Calculations with PBEsol in the unnamed plane-wave code were performed for one candidate at a time, in order to identify among 9 films with (100) faces that contain silicon one whose work function is 3.615 eV, within 0.030 eV.

Earlier calculations have provided the mean nearest-neighbour distance for each candidate. These values are given below.

```
candidate      crystal structure    film  mean nearest-neighbour distance (Å)
Co2Si(100)                  Pnma   7.2 Å                                 2.27
NiPdSi2(100)              Pmn2_1  11.9 Å                                 2.30
AgSi4(100)                  Fmmm   7.4 Å                                 2.41
ZrHfSi2(100)              Pmn2_1   7.5 Å                                 2.53
HfNiSi2(100)              Pmn2_1   7.7 Å                                 2.41
ThRhSi3(100)                I4mm   4.2 Å                                 2.53
Ni2SiGe(100)                P2_1   9.2 Å                                 2.33
Zr2WSi2(100)              P4/mbm  13.3 Å                                 2.56
NiPtSiGe(100)             Pmn2_1   3.6 Å                                 2.36
```

For films with (100) faces that contain silicon, earlier results indicate that the work function is mostly smaller where the mean nearest-neighbour distance is larger. This was taken into account when the candidates were chosen. A value of 4.412 eV was obtained for the first candidate, AgSi4(100). The target having been exceeded, ZrHfSi2(100) was chosen for its larger mean nearest-neighbour distance of 2.53 Å. Its calculation gave 3.629 eV. This crystal is thus the one that was looked for, and no further candidates were calculated.